Calculations with SevenNet-l3i5 in SevenNet were used to locate the biaxial strain in the (0001) plane at which the density of ZnSnO3 (R32) came to 6.655 g/cm³, within 0.010 g/cm³. Only the settings -3.6, -2.4, -1.2 and 0 % were available for the calculations.

We started at 0 % and obtained 6.468 g/cm³. The result was too low, so the next setting was taken on the side indicated by the relation that stretching a crystal usually lowers its density. -2.4 % was then calculated, giving 6.650 g/cm³. The result was accordingly accepted as matching the target of 6.655 g/cm³, and the search was stopped.